### Crystals that contain lutetium: looking for a given effective hole mass

This search goes through 10 crystals that contain lutetium to find one with an effective hole mass of 0.85 mₑ within 0.06 mₑ. Candidates are calculated one by one using PBEsol in GPAW.

The table below lists the band gap of each candidate, taken from earlier calculations.

```
candidate  structure  band gap (eV)
Lu2CdSe4      spinel           0.49
CsLuSeS       P2_1/m           1.62
LuTaO4            Pc           3.52
LuTaO4          P2/c           3.99
LuBO3           R-3c           4.98
Lu2Zr2O7       Fd-3m           2.23
LuScC3N6          Cm           1.93
LaLuNb2S8        I-4           0.86
LuScB2S6         R-3           1.56
LuYO3           R-3c           2.99
```

We can use a trend from earlier results here. For crystals that contain lutetium, those with a larger band gap mostly also have a larger effective hole mass.

1. The search begins with CsLuSeS. Its effective hole mass is 0.44 mₑ.
2. We are below the target. The next crystal, LuYO3, has a larger band gap (2.99 eV) and gives 0.86 mₑ.

This is the crystal we were looking for, so the search stops here.